Question: what pressure gives NdZn2Si2 (I4/mmm) a lattice parameter a of 3.95 Å, within 0.01 Å? Runs at several settings with PBEsol in VASP 6.6.1 answer it. Possible runs are restricted to the settings 0, 2, 4 and 8 GPa.

At 0 GPa the result is 4.07 Å. The value so far is too high. Since pressure usually shortens the lattice parameters, the next setting should lie on the side that corrects this, so the next run uses 4 GPa. It gives 4.01 Å. A straight line through the last two runs reaches the target at about 8.0 GPa. The nearest available setting is 8 GPa, which gives 3.95 Å. Since this lies within the tolerance, the setting is accepted and the search ends.